# Finding the uniaxial strain along y at which SnTe (rock salt) reaches a target volume per atom

This section determines which uniaxial strain along y brings the volume per atom of SnTe (rock salt) to 34.16 Å³ within 0.08 Å³, using PBE in the unnamed plane-wave code. Calculations are available only at -0.85, -0.13, 0, +0.16, +1 and +3.7 %.

The search starts at 0 %, where the result is 32.91 Å³. So far the value is too low. It is known that stretching a crystal usually gives it more volume. The next run accordingly used +3.7 % and obtained 34.13 Å³. The result is close enough to 34.16 Å³ to lie within the tolerance, so the search stops here.